This search aimed to find the biaxial strain in the (0001) plane that brings the minimum direct gap of Se (P3_121) to 1.202 eV, within 0.030 eV. All runs used HSE06 in VASP 6.6.1. We did not relax the structures again. They had been relaxed earlier with PBE+D3(BJ). Only the settings -2, -1, 0, +1 and +2 % were available for the runs.

At -2 %, the first calculation gave 0.923 eV. After the first run at the end of the range gave too low a value, the only settings left were on one side of it. We ran -1 % next. The result was 1.053 eV. A linear estimate from the last two runs gave about +0.1 %. At 0 %, the nearest available setting, the result was 1.189 eV. This was close enough to 1.202 eV, which ended the search after three runs.